Solving for biaxial strain in the (010) plane: the density of states near the Fermi level of TiTaAl6 (Cmmm)

The task: find the biaxial strain in the (010) plane at which TiTaAl6 (Cmmm) has a density of states near the Fermi level of 0.226 states/eV per atom, to within 0.004 states/eV per atom. We compute with LAK in VASP. The structures come from a prior relaxation with r2SCAN. The set of possible settings consists of -3, -1.5, 0, +1.5 and +3 % and nothing in between.

The search begins at 0 %, which gives 0.261 states/eV per atom. The value is too high. A single run cannot show the direction, so a second run at -3 % follows and gives 0.227 states/eV per atom. That is close enough to the target 0.226 states/eV per atom, and the search ends. It takes two runs in total.